## Sn2CO2 (I-4m2): dependence of the mean nearest-neighbour distance on pressure

Calculations with PBE in VASP were used to find the pressure that brings the mean nearest-neighbour distance of Sn2CO2 (I-4m2) to 2.0506 Å within 0.0008 Å. The computed settings are restricted to 0, 1.5, 3 and 6 GPa.

Starting at 0 GPa, the calculation gives 2.0586 Å. The value obtained so far is too high, and pressure usually brings the atoms closer together. The search therefore moved to 1.5 GPa, where the result is 2.0545 Å. Drawing a straight line through the last two points places the target at about 2.9 GPa. The run at 3 GPa, the nearest available setting, gives 2.0503 Å. This meets the target within the tolerance, so the search terminates.